### Screening crystals that contain hafnium for a target mean nearest-neighbour distance

Calculations with PBEsol in VASP were made one candidate at a time to find which of 10 crystals that contain hafnium had a mean nearest-neighbour distance of 2.081 Å, with a tolerance of 0.040 Å.

The mean atomic mass of each candidate was already known and is listed in the following table.

| candidate | mean atomic mass (u) |
|---|---|
| Hf3Cr2Al3 (P6_3/mcm) | 90.1 |
| Hf2NbMoC4 (Cmm2) | 74.2 |
| Zr5Hf (P6/mmm) | 105.8 |
| Zr3Hf3SiC2N3 (Cm) | 75.3 |
| HfGaN2F (P-6m2) | 59.0 |
| Hf5C5O2 (C2/m) | 82.0 |
| Zr3Hf2SiCN3 (Imm2) | 71.3 |
| HfSi4C5 (R3m) | 35.1 |
| Ba2ZrHfAg4O8 (P-1) | 69.0 |
| Hf2Pd (I4/mmm) | 154.5 |

Previous results had indicated that, among crystals that contain hafnium, a higher mean atomic mass usually meant a larger mean nearest-neighbour distance, and candidates were chosen with this in view. The first crystal calculated was Hf3Cr2Al3. Its mean nearest-neighbour distance came out at 2.639 Å. This was too high, so a crystal with a lower mean atomic mass was taken next: HfSi4C5, whose mean atomic mass was 35.1 u. It gave 1.915 Å. A linear estimate from the last two results placed the target near a mean atomic mass of 47.7 u. The closest remaining candidate was HfGaN2F, with 59.0 u, which gave 1.966 Å. The value lay below the target. The next candidate therefore had a higher mean atomic mass: Ba2ZrHfAg4O8, with 69.0 u, which gave 2.102 Å. The crystal examined last was accordingly the one being looked for.